The task: find the strain along [111] under uniaxial stress at which GaP (zinc blende) has a volume per atom of 20.094 Å³, within 0.020 Å³. We calculate with PET-MAD-S 1.6 in UPET. The answer has to come from a fixed set of settings, because runs are possible only at -1, 0, +1 and +2 %.

At +1 %, our first run yields 20.343 Å³. The last value is too high, and stretching a crystal usually gives it more volume. So we step to 0 %, where the calculation returns 20.210 Å³. A straight line through the last two runs reaches the target at about -0.9 %. The nearest available setting is -1 %, which gives 20.082 Å³. This result meets the target within the tolerance, and the search ends.

For reference, the table sets out all the runs so far, from first to last.

```
strain (%),volume per atom (Å³)
1,20.343
0,20.210
-1,20.082
```